Calculations with PET-OMat-S, performed in UPET 0.3.1, are used to determine the biaxial strain in the (110) plane at which TiH2 (I4/mmm) attains a strain normal to the plane of -0.7 %, to within 0.2 %. The set of settings at which calculations were possible is limited to -1, -0.5, +0.5 and +1 %.

The first calculation, at -0.5 %, gives 0.8 %. The value obtained so far is too high. Since a crystal that is stretched in a plane usually gets thinner across it, the next run uses +1 %, which gives -1.7 %. On a linear estimate from the last two points, the target should be reached at roughly +0.40 %. At +0.5 %, the nearest setting available, the calculation gives -0.8 %. With this result inside the tolerance, the search is complete after three runs.